For MgB2H8 (P4_2nm), I look for the biaxial strain in the (100) plane at which the band gap comes to 5.802 eV, within 0.004 eV, using r2SCAN in VASP. Keep in mind that the setup allows -1, -0.5, 0, +0.5 and +1 % and nothing else.

The first run, at 0 %, gives 5.824 eV. The value is too high. With only one run I cannot tell the direction, so I try -0.5 % next and get 5.799 eV. This lies within the tolerance, so I stop the search. Interpolating between the runs, exactly 5.802 eV would come at about -0.440 %.